# Biaxial strain in the (001) plane as a control on the Drude plasma energy of Ta (bcc)

The task is to find the biaxial strain in the (001) plane at which the Drude plasma energy of Ta (bcc) reaches 8.945 eV, within 0.010 eV, using PBEsol calculations in the unnamed code. The available settings were limited to -1.5, -0.75, 0, +0.75 and +1.5 %.

Starting at +0.75 %, the calculation gives 9.022 eV. Since the value is above the target and a single run gives no direction, a second run follows at +1.5 %, giving 8.944 eV.

That result lies close enough to 8.945 eV, so no further run is needed. Between the runs, an interpolation places the setting for exactly 8.945 eV near +1.490 %.